A work function of 4.335 eV, within 0.040 eV, is the target for a search among 11 films that contain titanium. Each candidate is calculated in turn with r2SCAN in the unnamed plane-wave code. The table below lists the mean nearest-neighbour distance of each candidate, taken from earlier calculations.

```
candidate,crystal structure,film,mean nearest-neighbour distance (Å)
TiNb3C2N2(11-20),P-6m2,4.6 Å,2.0157
Ti2In5(100),P4/mbm,5.0 Å,2.8636
TiAlCu2(110),Heusler,4.2 Å,2.5302
TiNb2N3(010),Cmcm,22.9 Å,2.1573
Ti2AlN(11-20),P6_3/mmc,6.0 Å,2.1670
TiNbRu2(110),P4/mmm,4.3 Å,2.5537
Ti6NO(10-10),P-31c,8.9 Å,2.0409
TiSi(010),Pnma,7.2 Å,2.4447
TiSe(11-20),NiAs type,8.4 Å,2.5030
TiNbC2(110),P4/mmm,6.6 Å,2.1446
ZrTi2N3(10-10),P-3m1,10.6 Å,2.0501
```

A trend is known from earlier results for films that contain titanium: a larger mean nearest-neighbour distance mostly goes with a larger work function. It is applied here to guide the choice.

1. Calculation of the first candidate, TiNb2N3(010), yields 3.716 eV.
2. As the last value lies below the target, TiNbRu2(110), with a larger mean nearest-neighbour distance of 2.5537 Å, follows. It yields 4.334 eV.

This crystal is therefore the one sought, and the search ends after two runs.